### Mean nearest-neighbour distance of SiGe5N8 (R-3m) as a function of strain along [1-100] under uniaxial stress

At which strain along [1-100] under uniaxial stress does the mean nearest-neighbour distance of SiGe5N8 (R-3m) reach 1.8764 Å, within 0.0008 Å? We answer this with PET-OMAD-S+D3(BJ) calculations in UPET. Runs are restricted to -3.6, -2.4, -1.2 and 0 %, and no other settings can be requested.

A first run at 0 % yields 1.8936 Å. The value so far is too high. Since stretching a crystal usually moves its atoms apart, the next setting is −1.2 %, which gives 1.8881 Å. From a linear estimate the target lies at about −3.8 %. Running at the nearest setting, −3.6 %, yields 1.8767 Å. This is within the tolerance, so the search ends.